Minimum direct gap among crystals that contain oxygen

This entry seeks, among 11 crystals that contain oxygen, one with a minimum direct gap of 6.898 eV, within 0.200 eV. The minimum direct gap is calculated for one candidate at a time with MGGAC in VASP. The geometries used here come from an earlier relaxation with PBEsol. Below, the candidates appear with their mean atomic mass, which is known in advance.

| candidate | structure | mean atomic mass (u) |
|---|---|---|
| LaCu2BiSe2O2 | P4mm | 83.12 |
| SiO2 | I-42d | 20.03 |
| SrTiO3 | Amm2 | 36.70 |
| SiO2 | P4_12_12 | 20.03 |
| SiO2 | fluorite | 20.03 |
| PbTiO3 | Amm2 | 60.61 |
| SiO2 | P3_221 | 20.03 |
| ZrWMoO8 | Cm | 45.36 |
| ZrHfMo4O16 | C2/m | 41.34 |
| BaTiO3 | Amm2 | 46.64 |
| CaTiO3 | Amm2 | 27.19 |

In earlier results for crystals that contain oxygen, crystals whose mean atomic mass is higher mostly had a smaller minimum direct gap. The search follows this rule within the family.

1. The search opens with CaTiO3, whose minimum direct gap comes out as 3.596 eV.
2. Since the result falls short of the target, SiO2 (P4_12_12) follows, its mean atomic mass being lower at 20.03 u. The result is 6.766 eV.

Here the crystal that was looked for is found, and no further candidates are needed.